### Finding the share of Al replaced by In at which AlCuO2 (R-3m) reaches a set maximum zone-centre vibration frequency

Target: a maximum zone-centre vibration frequency of 672 cm⁻¹, within 8 cm⁻¹, for AlCuO2 (R-3m). Setting varied: share of Al replaced by In. Method: PET-OMAD-S in UPET 0.3.1. The accessible settings are limited to 0, 33.3, 66.7 and 100 %.

Starting at 100 %, the value is 651 cm⁻¹.

Starting from an end of the range gave a value that was too low. All remaining settings lie on one side, and 33.3 % is next. The result is 721 cm⁻¹.

Drawing a straight line through the last two points puts the target near 80 %. At 66.7 %, the nearest available setting, the value is 689 cm⁻¹.

No setting meets the tolerance. The results for 66.7 % and 100 % bracket the target of 672 cm⁻¹, but neither lies within tolerance. The closest is 66.7 %, at 689 cm⁻¹. A straight line between the two results reaches 672 cm⁻¹ at about 82 %.